This entry tracks the search for the biaxial strain in the (001) plane that brings the band gap of Ba2SrTi3O9 (P4mm) to 1.827 eV, within 0.008 eV, using AM05 calculations in SIESTA. All geometries were relaxed with PBEsol first, and the values here were calculated on those. We only have calculations at -2.4, -1.2, 0, +1.2 and +2.4 %, so those are the settings to choose from.

A first calculation at 0 % comes out at 1.778 eV. Too low so far. To see which way the value moves, we add a run at +1.2 %, which gives 1.748 eV.

A straight line through the last two runs reaches the target at about −2.0 %. The nearest available setting is −2.4 %, which gives 1.827 eV. It is within the tolerance, so the search is done after three runs.